Finding a target Fermi velocity among crystals that contain molybdenum

We now ask which of 8 crystals that contain molybdenum has a Fermi velocity of 5.557 ×10⁵ m/s, within 0.200 ×10⁵ m/s. The Fermi velocity is calculated with PBE in FLEUR, one candidate at a time. The crystal structures used here had been relaxed beforehand with r2SCAN. The following table shows the mean atomic mass for all candidates, taken as known.

| candidate | structure | mean atomic mass (u) |
|---|---|---|
| HfMoN2 | P-3m1 | 75.61 |
| WMoSiN | Pmm2 | 80.47 |
| TiTaMo2 | Heusler | 105.18 |
| NbW2Mo | P2/m | 139.13 |
| TaMo3 | R-3m | 117.20 |
| NbW2Mo | Pm | 139.13 |
| AlMoN2 | P3m1 | 37.74 |
| NbRe2Mo | C2/m | 140.32 |

To choose among the candidates, we use a trend seen in earlier results for crystals that contain molybdenum: those with a higher mean atomic mass mostly show a higher Fermi velocity.

The first candidate is AlMoN2, and its Fermi velocity comes out as 2.315 ×10⁵ m/s.

That lies below the target, so we look for a higher mean atomic mass. The choice is TiTaMo2, whose mean atomic mass is 105.18 u, and the result is 4.868 ×10⁵ m/s.

The last two results give a linear estimate. The target should lie at a mean atomic mass of about 123.38 u. Among those left, TaMo3 is closest at 117.20 u. It yields 7.365 ×10⁵ m/s.

At this point the search has found no crystal that fits. The wanted mean atomic mass should lie between 105.18 u and 117.20 u, as the results and the guiding rule indicate, and no candidate left to try lies in that range. Across three runs, the closest value was 4.868 ×10⁵ m/s, for TiTaMo2.